Which of 10 crystals that contain gallium has a maximum zone-centre phonon frequency without LO shift of 623 cm⁻¹, within 20 cm⁻¹? This is answered by calculating the maximum zone-centre phonon frequency without LO shift of one candidate at a time, with MACE-MPA-0 in MACE.

Previous calculations provide the volume per atom of each candidate. They are summarised in the table below.

| candidate | volume per atom (Å³) |
|---|---|
| Ga2Ag2TeSe3 (Fmm2) | 27.131 |
| Al3Ga3In2N8 (Pm) | 12.273 |
| AlGa4InAs6 (P3m1) | 24.637 |
| Zn6Al3GaO12 (Cm) | 11.089 |
| Ga5Sb4As (Imm2) | 28.565 |
| Al7GaAg4 (R3m) | 19.209 |
| ScGaO3 (R-3) | 11.008 |
| NaGaTeSe (P4mm) | 24.234 |
| AlGa2SbP4 (P-4m2) | 22.695 |
| Ga5SbP4 (I-4) | 22.400 |

Within crystals that contain gallium, previous results show an opposite trend between the two properties: as the volume per atom increases, the maximum zone-centre phonon frequency without LO shift mostly decreases. The next candidate is chosen with this in mind. First, Al7GaAg4 is calculated. Its maximum zone-centre phonon frequency without LO shift is 237 cm⁻¹. The last result is too low, so a crystal with a smaller volume per atom is next: ScGaO3, whose volume per atom is 11.008 Å³. It gives 634 cm⁻¹. This is the crystal that was looked for, found after two runs.